Among crystals of space group R-3m, a crystal with the wanted density

The task is to find, among 10 crystals of space group R-3m, a crystal with a density of 3.83 g/cm³ within 0.20 g/cm³. We calculate one candidate after another with rVV10, using VASP 6.6.1. We already know the mean atomic mass of all candidates, as the following table shows.

```json
[
  {"candidate": "MgAl2Se4", "mean atomic mass (u)": 56.31},
  {"candidate": "CoNi", "mean atomic mass (u)": 58.81},
  {"candidate": "Zn3CdO4", "mean atomic mass (u)": 46.57},
  {"candidate": "GeTe", "mean atomic mass (u)": 100.11},
  {"candidate": "MnCl2", "mean atomic mass (u)": 41.95},
  {"candidate": "B4C", "mean atomic mass (u)": 11.05},
  {"candidate": "Ge3SnI8", "mean atomic mass (u)": 112.65},
  {"candidate": "ZrS2", "mean atomic mass (u)": 51.78},
  {"candidate": "GeBi2Te4", "mean atomic mass (u)": 143.00},
  {"candidate": "GaAgO2", "mean atomic mass (u)": 52.40}
]
```

Earlier results for crystals of space group R-3m show that those with a higher mean atomic mass mostly have a higher density. I use this to guide the choice. Our first calculation treats GeBi2Te4 and gives a density of 6.96 g/cm³. Because the result is too high, we move to a lower mean atomic mass and choose GeTe (100.11 u). Its result is 5.51 g/cm³. A straight line through the last two results places the target at a mean atomic mass of about 50.42 u. Of the remaining candidates, ZrS2 comes closest (51.78 u), and it gives 3.70 g/cm³. The search stops here, after three runs, because this crystal meets the target closely enough.